Task: among 11 crystals that contain titanium, find one with a density of 6.27 g/cm³, within 0.20 g/cm³. Method: MACE-MPA-0. Program: MACE. One candidate per run.

For every candidate, the mean atomic mass is known in advance. It is listed below.

\begin{tabular}{lr}
\hline
candidate & mean atomic mass (u) \\
\hline
HfTi2RuO8 (C2/m) & 41.9 \\
TiNbGe4 (Amm2) & 71.9 \\
Ti3AlCu4 (Im-3m) & 53.1 \\
Zr3Ti4VSi8 (Pmm2) & 46.3 \\
ZrHfTiN3 (Imm2) & 59.9 \\
CdTiO3 (Pmc2\_1) & 41.7 \\
TiCrAgS4 (Imma) & 48.0 \\
ZrHfTi2Se8 (P422) & 83.1 \\
CaEuHfTiO6 (F-43m) & 51.4 \\
Ti4W3MoC4N4 (P3m1) & 58.9 \\
CaTiO3 (cubic perovskite) & 27.2 \\
\hline
\end{tabular}

Guide for the search: in earlier results for crystals that contain titanium, the density is mostly higher where the mean atomic mass is higher.

ZrHfTiN3 is calculated first. The density is 8.83 g/cm³.

The last result is too high, so the search moves to a lower mean atomic mass. HfTi2RuO8 (41.9 u) gives 6.16 g/cm³.

This crystal meets the target. The search is complete.